Screening crystals of three elements by minimum direct gap

Our search covers 10 crystals of three elements. The target is a minimum direct gap of 3.495 eV with a tolerance of 0.100 eV. Each step is one calculation with HSE06@PBE in GPAW 26.7.0. These results rest on structures relaxed with rev-vdW-DF2, which is another method than the one used here. Each candidate comes with a known mean atomic mass, as listed here.

| candidate | mean atomic mass (u) |
|---|---|
| MoSnO5 (P2_1/m) | 42.09 |
| Y2Ge2Te5 (P-3m1) | 106.79 |
| MgSnO2 (P2_1/m) | 43.75 |
| WMoO6 (P2_1/m) | 46.97 |
| Ge3SnS4 (Pm) | 58.10 |
| ZnGe2O3 (P4mm) | 43.11 |
| Sn7PbO8 (Cm) | 72.89 |
| CdSnO2 (Aem2) | 65.78 |
| Ga2Cd2O5 (P-3m1) | 49.36 |
| B2CS (P3m1) | 16.42 |

In earlier results for crystals of three elements, crystals with a higher mean atomic mass mostly show a smaller minimum direct gap. The choice of candidate follows this trend.

We begin with Ga2Cd2O5. Its minimum direct gap comes out as 2.079 eV. That is too low, so next we pick a crystal with a lower mean atomic mass: B2CS, at 16.42 u. It gives 4.890 eV. Following the straight line through the last two results leads to a mean atomic mass near 32.77 u. The best match left is MoSnO5, at 42.09 u. Its value is 4.555 eV. The value is above the target. We therefore choose WMoO6, which has a higher mean atomic mass of 46.97 u, and obtain 3.532 eV. That is close enough to 3.495 eV, and the search ends with this crystal.